Which biaxial strain in the (100) plane gives Ge3Sn (P-4m2) the volume per atom I want

Goal: a volume per atom of 27.69 Å³ for Ge3Sn (P-4m2), within 0.08 Å³, by adjusting the biaxial strain in the (100) plane. Calculations: PBE, GPAW. The only settings available for runs are -2, -1, 0, +1 and +2 %.

At 0 % the result is 26.88 Å³.

The result so far is too low. Since stretching a crystal usually gives it more volume, I moved to +1 %, which gives 27.27 Å³.

Drawing a straight line through the last two results puts the target near +2.1 %. So next is +2 %, giving 27.68 Å³.

That is close enough to 27.69 Å³, so I ended the search here.